Locating a required maximum zone-centre phonon frequency without LO shift among crystals that contain arsenic

Among 11 crystals that contain arsenic, a crystal with a maximum zone-centre phonon frequency without LO shift of 728 cm⁻¹, within 10 cm⁻¹, is sought. Candidates are calculated one after another with PET-OMAD-S, using UPET. The mean atomic mass is already known for each candidate and is listed in the following table.

| candidate | structure | mean atomic mass (u) |
|---|---|---|
| Al2AsP | Pmn2_1 | 40.0 |
| ZnCdAsCl | R3m | 72.0 |
| GaIn2AsN2 | Imm2 | 67.0 |
| Al4AsP3 | I-42m | 34.5 |
| In2AsP | R3m | 83.9 |
| CdPbAs2 | Aem2 | 117.4 |
| Al6SbAs3P2 | Cm | 47.5 |
| Al6Sb3AsP2 | Pmm2 | 55.3 |
| LiAsSe2 | R3m | 60.0 |
| AlB2AsP2 | P3m1 | 30.9 |
| Al5Sb4As | P4/mmm | 69.7 |

Earlier results for crystals that contain arsenic show that those with a higher mean atomic mass mostly have a lower maximum zone-centre phonon frequency without LO shift. This guides the choice of candidates. The first crystal taken up is Al6Sb3AsP2, and its maximum zone-centre phonon frequency without LO shift is found to be 403 cm⁻¹. To bring the result up, a candidate with a lower mean atomic mass is needed. The next calculation is for Al4AsP3, with a mean atomic mass of 34.5 u, and gives 426 cm⁻¹. The result lies below the target. Moving to a lower mean atomic mass, the next candidate is AlB2AsP2 (30.9 u), which gives 726 cm⁻¹. This satisfies the tolerance, so the crystal is the one sought. The search required three runs in total.